The goal is to find the pressure that gives SrRuO3 (cubic perovskite) a mean nearest-neighbour distance of 2.1090 Å, within 0.0020 Å. Calculations with PBEsol in VASP are used for this. Runs are possible only at the following settings: 0, 2.5, 5, 7.5 and 10 GPa.

A first run is made at 0 GPa. It gives 2.1172 Å. So far the result is too high. Since pressure usually brings the atoms closer together, the next setting should be 5 GPa. The run with 5 GPa gives 2.0999 Å. I drew a straight line through the last two results. It meets the target at about 2.4 GPa. The nearest setting is 2.5 GPa, which gives 2.1083 Å. The result of 2.1083 Å is within the tolerance. So the target is reached at 2.5 GPa. The search needed three runs.